## Picking a crystal from crystals that contain arsenic by its effective electron mass

This search aims to find which of 14 crystals that contain arsenic reaches an effective electron mass of 0.457 mₑ, to within 0.020 mₑ. The calculations use HSE06 in the unnamed plane-wave code, one crystal after another.

For every candidate, the minimum direct gap is known from previous calculations, as the following table shows.

```
candidate    structure  minimum direct gap (eV)
Al5Ga3As4P4         Cm                     1.09
MgAs2O6           C2/m                     4.85
MgSnAsP            R3m                     0.44
Al2GaSbAs2        P3m1                     0.65
Ga3CuAs2Se2      P-4m2                     0.94
CaSiAs2          I-42d                     2.09
AlIn5As3P3        P3m1                     1.09
Al3AgAs2Se2      P-4m2                     2.06
ZnSnAsP            R3m                     0.55
ZnBiAsSe           R3m                     0.63
ScZnAsSe           R3m                     2.65
MgSiAs2          I-42d                     1.81
MgBePb2As4         I-4                     0.38
Sc3AgAs2Se2      P-4m2                     2.30
```

Earlier results for crystals that contain arsenic offer a useful guide: among them, a larger minimum direct gap mostly goes with a larger effective electron mass. That pattern shapes the choice of which candidate to try. First in line is MgSiAs2, with a calculated effective electron mass of 0.335 mₑ. That is too low, so the next candidate should have a larger minimum direct gap: Sc3AgAs2Se2, with 2.30 eV. It gives 1.196 mₑ. A linear estimate places the target at a minimum direct gap of around 1.88 eV, so the next candidate is Al3AgAs2Se2, whose minimum direct gap is 2.06 eV. It gives 0.159 mₑ. The result falls short, which calls for a crystal with a larger minimum direct gap. The choice falls on CaSiAs2, at 2.09 eV, and the calculation gives 0.444 mₑ. The result sits close enough to the target to settle the matter, and the search ends with this crystal after four runs.